# Screening of films that contain fluorine for a chosen ionisation energy

Among 13 films that contain fluorine, I searched for one whose ionisation energy is 10.54 eV to within 0.20 eV. Each candidate was calculated separately with PBE0@PBE in GPAW. Before these calculations, I relaxed all structures with PBE.

The band gap of each candidate is known from earlier calculations and is listed below.

| candidate | crystal structure | film | band gap (eV) |
|---|---|---|---|
| NaYF4(11-20) | R-3m | 5.9 Å | 8.8 |
| YF3(010) | Pnma | 6.9 Å | 10.1 |
| CdF2(111) | fluorite | 9.5 Å | 5.9 |
| Ca2HF3(010) | – | 8 Å, H at the surface | 5.5 |
| CsLaNF(11-20) | R3m | 5.8 Å | 2.1 |
| KF(001) | rock salt | 5.4 Å | 7.7 |
| CaCdF4(101) | P4/mmm | 12.7 Å | 7.0 |
| MgF2(001) | rutile | 6.2 Å | 9.1 |
| Ca2ClF3(010) | – | 8 Å, Cl at the surface | 5.9 |
| Ca2BrF3(010) | – | 8 Å, Br at the surface | 4.7 |
| SrZnPF(100) | P4/nmm | 8.1 Å | 2.7 |
| HfAlN2F(11-20) | P-6m2 | 6.6 Å | 1.9 |
| SnF2(001) | P4_12_12 | 19.3 Å | 5.0 |

Earlier results for films that contain fluorine show that those with a larger band gap mostly have a higher ionisation energy. I use this to guide the choice. My first calculation was for YF3(010). It gave 11.33 eV. To bring the value down, I picked MgF2(001), with a smaller band gap (9.1 eV), and got 10.59 eV. This is the crystal the search was meant to find, and no further candidates need checking.